Which of 11 crystals that contain boron has an effective electron mass of 0.52 mₑ, within 0.02 mₑ? We calculate the effective electron mass candidate by candidate with LDA in SIESTA 5.4.2. We first relax all structures with PBE and then run the calculations on them.

Earlier calculations give the band gap for every candidate, as the following table shows.

```
candidate        band gap (eV)
AlInB2N4 (R3m)             1.0
GaB3P4 (P-43m)             0.4
GaInB2N4 (Pm)              1.9
Na7LiB4O10 (P1)            3.5
Al2GaBN4 (Cm)              3.3
KBe2BH2O3 (R32)            4.5
AlIn2BN4 (Pm)              0.9
Li4B2O5 (C2/c)             4.8
Y2GaBN4 (Cm)               0.5
Na4B2O5 (C2/c)             3.5
B3As3N8 (Pm)               0.9
```

Earlier results indicate that, among crystals that contain boron, the effective electron mass is mostly larger when the band gap is larger. We let this guide the search.

1. The first candidate is KBe2BH2O3, and its effective electron mass comes out as 0.70 mₑ.
2. Since the result is too high, we go to a smaller band gap: Na7LiB4O10, at 3.5 eV, gives 0.54 mₑ.

That is within the tolerance, so the search has found its crystal.